At what thickness of a film with (111) faces does the electron affinity of Na2S (antifluorite) reach 1.186 eV, within 0.005 eV? Calculations with r2SCAN in VASP answer this question. Calculations can be run only at the settings 3.8, 7.5, 11.3 and 15.1 Å.

A first calculation at 15.1 Å gives 1.167 eV.

With the first run at the edge of the range and its value too low, one side of the range is closed. The next run is at 7.5 Å. Its value is 1.205 eV.

The runs at 7.5 Å and 15.1 Å lie on either side of the target. We therefore calculate at 11.3 Å, obtaining 1.183 eV.

This meets the target of 1.186 eV. The setting is 11.3 Å, with a value of 1.183 eV, found after three runs.